### Finding the biaxial strain in its plane for a target band gap in Sb2Te3 (single layer)

The task is to find the biaxial strain in its plane that gives Sb2Te3 (single layer) a band gap of 0.52 eV. The result may differ from the target by 0.02 eV. Each run uses PBEsol in VASP. The only settings that can be computed are -3, -1.5, 0, +1.5 and +3 %.

We begin with a run at -1.5 %. This gives 0.75 eV.

This value is too high. One run does not show which way to go. A second run is therefore made at +1.5 %. It gives 0.51 eV.

The result falls inside the tolerance. The search is complete.

By interpolation, the setting for exactly 0.52 eV is about +1.38 %.